At which biaxial strain in the (11-20) plane does the density of NbCrAlC (P-6m2) reach 5.825 g/cm³, within 0.010 g/cm³? r2SCAN calculations in VASP answer this. You can run the calculation at 0, +0.8, +1.6 and +2.4 %, but at no other setting.

The first run, at +0.8 %, gives 5.890 g/cm³. The current result is too high. Because stretching a crystal usually lowers its density, the step goes to +2.4 %. It gives 5.758 g/cm³. A straight line through the last two runs reaches the target near +1.59 %. The nearest available setting is +1.6 %, which gives 5.823 g/cm³. That meets the target 5.825 g/cm³ within the tolerance. Search complete after three runs.